Which of the crystals of space group P3_121 has the desired Debye temperature?

Calculations with MACE-MPA-0 in MACE 0.3.16 are used to identify which of 9 crystals of space group P3_121 reaches a Debye temperature of 567.9 K, within 20.0 K. The candidates are treated one at a time.

For each candidate, the mean atomic mass is available in advance, as shown here.

```
candidate	mean atomic mass (u)
NiPO4	25.61
GaSbO4	42.58
GeO2	34.88
SiO2	20.03
GaBiO4	57.12
CdTe	120.00
HgO	108.29
CaLi2SiO4	18.25
InNO4	32.14
```

Among crystals of space group P3_121, previous calculations indicate that a higher mean atomic mass usually goes with a lower Debye temperature. This trend informs which candidate to examine next.

The first candidate is GaSbO4, whose Debye temperature comes out as 220.1 K. Too low, then. Moving to a lower mean atomic mass leads to CaLi2SiO4 (18.25 u), for which the calculation returns 654.7 K. Linear estimation gives a mean atomic mass of about 23.11 u for the target. Among the candidates left, NiPO4 lies nearest at 25.61 u, and its result is 327.8 K. The target should lie near a mean atomic mass of 20.20 u, by a straight line through the last two results. SiO2 has 20.03 u, the nearest value left. The calculation gives 565.1 K. With this value close to 567.9 K, the search has found its crystal after four runs.